A crystal with a formation energy of −2.936 eV/atom, within a tolerance of 0.100 eV/atom, is sought among 12 crystals that contain tantalum. Calculations are performed one crystal at a time, with MACE-MPA-0 in MACE. Earlier calculations provide the volume per atom for every candidate, as shown below.

```
candidate,volume per atom (Å³)
Ti3TaNbRu5 (Pm),15.09
Ta3GaRu2 (P4/mmm),16.38
TaNb7C8 (P2/m),11.39
TaAlO4 (P-4m2),10.18
TaVSe5 (I4mm),37.41
TaNbCo5Ru (Pmm2),12.65
Ta4CN3 (Cmmm),11.06
Ta3Nb4VC6N2 (Cm),11.31
Ca2TaSbO6 (P4/mmm),14.24
Li2TaNbO6 (Cm),12.84
TaWSi4 (Cmmm),13.86
Ta12Ga3Ge (Fm-3),16.67
```

Earlier results for crystals that contain tantalum show that those with a larger volume per atom mostly have a higher formation energy. This is used to guide the choice of candidates. The search begins with Ta3GaRu2, giving −0.253 eV/atom. Since the value was above the target, Ta4CN3 was tried next, with a smaller volume per atom of 11.06 Å³. The result was −0.882 eV/atom. To bring the value down, the search moved to a smaller volume per atom: TaAlO4, with 10.18 Å³, gave −2.902 eV/atom. The value falls within the tolerance, so the search was stopped at this crystal.